Finding the biaxial strain in the (001) plane that gives Al9Pt2 (P2_1/c) the wanted density

I want to find the biaxial strain in the (001) plane at which Al9Pt2 (P2_1/c) has a density of 5.812 g/cm³, to within 0.007 g/cm³. The runs use PBEsol in VASP 6.6.1. The calculations can be set up at 0, +0.75, +1.5 and +2.25 %, and at no other settings.

Starting at 0 %, the calculation gives 5.863 g/cm³. So far the result is too high. It is known that stretching a crystal usually lowers its density. That points to +0.75 % as the next setting, and it gives 5.810 g/cm³. That is close enough to the target of 5.812 g/cm³, and the search stops after two runs. An interpolation between runs gives about +0.722 % for exactly 5.812 g/cm³.